### Target transverse strain of Pr2TiAlO6 (R-3): determination of the strain along [0001] under uniaxial stress

Target: a transverse strain of 0.24 % for Pr2TiAlO6 (R-3), within 0.03 %, set by strain along [0001] under uniaxial stress. Runs use PBE in VASP 6.6.1. The accessible settings are limited to -1, -0.5, +0.5 and +1 %.

At +1 %, the first result is −0.27 %. The current value is too low. It is known that a crystal that is stretched in one direction usually shrinks across it, so the search moves to −0.5 % and obtains 0.10 %.

The last two runs, joined by a straight line, reach the target at about −1.07 %. The run at −1 %, the nearest setting, yields 0.24 %. This meets the target within the tolerance, and no further runs are needed.

Below, the same runs appear in the order in which they were carried out.

```
strain (%)  transverse strain (%)
1                           −0.27
−0.5                         0.10
−1                           0.24
```